Among 9 crystals of space group P-6 that contain nitrogen, we look for a density of 9.259 g/cm³, within 0.300 g/cm³. Calculations with PET-MAD-S 1.6 in UPET handle one candidate at a time.

The mean atomic mass of each candidate is known in advance, as the table shows:

<table>
<tr><th>candidate</th><th>mean atomic mass (u)</th></tr>
<tr><td>Ta2NbN3</td><td>83</td></tr>
<tr><td>TaRuN2</td><td>78</td></tr>
<tr><td>TaNb2V3N6</td><td>50</td></tr>
<tr><td>Zr3Si3N8</td><td>34</td></tr>
<tr><td>Si3Sn3N8</td><td>39</td></tr>
<tr><td>NbVN2</td><td>43</td></tr>
<tr><td>Ta5VN6</td><td>87</td></tr>
<tr><td>HfWN2</td><td>98</td></tr>
<tr><td>Ta2NbV3N6</td><td>58</td></tr>
</table>

For crystals of space group P-6 that contain nitrogen, the mean atomic mass and the density tend to rise together. Earlier results show that a higher mean atomic mass mostly means a higher density. The search follows that hint. The first candidate is Zr3Si3N8. Its density comes out at 4.109 g/cm³. That is too low, so the next candidate should have a higher mean atomic mass. The choice is Ta2NbV3N6, whose mean atomic mass is 58 u. It gives 9.103 g/cm³. That result is close enough to the target of 9.259 g/cm³. The search ends with this crystal.